Which of 11 crystals of four elements has a formation energy of -2.32 eV/atom, within 0.10 eV/atom? We calculated the formation energy one candidate at a time with PBE in SIESTA.

The table below lists the volume per atom of each candidate, as known from earlier calculations.

| candidate | structure | volume per atom (Å³) |
|---|---|---|
| Sr2HfTiO6 | P4/mbm | 13.12 |
| Y2ScAlO6 | R3 | 11.80 |
| CdCuW2O8 | P2 | 12.30 |
| NaLiTa2O4 | P-3m1 | 10.49 |
| BaLaMn2Sb4 | I4mm | 28.62 |
| ZnPbAsP | R3m | 26.87 |
| Pd5PtSiGe2 | Pm | 15.36 |
| Cs2CuAuO2 | C2/m | 28.99 |
| Si5GeSnC5 | Cm | 13.17 |
| Na3Ta2NbO9 | P-3m1 | 12.59 |
| Ti3TaSi3Ge | Pm | 15.44 |

The choice is guided by earlier results for crystals of four elements, in which a larger volume per atom mostly came with a higher formation energy.

The search began with ZnPbAsP, with a result of 0.08 eV/atom.

This is too high, so we turned to a crystal with a smaller volume per atom: Si5GeSnC5, whose volume per atom is 13.17 Å³, gives 0.29 eV/atom.

With Si5GeSnC5 the value moved the wrong way, so the volume per atom is not the only factor at work, and we carried on with the remaining candidates. Since the result is too high, we chose NaLiTa2O4, whose volume per atom is smaller at 10.49 Å³, and obtained -2.34 eV/atom.

This lies within the tolerance around the target of -2.32 eV/atom, so this crystal is the one sought, found after three runs.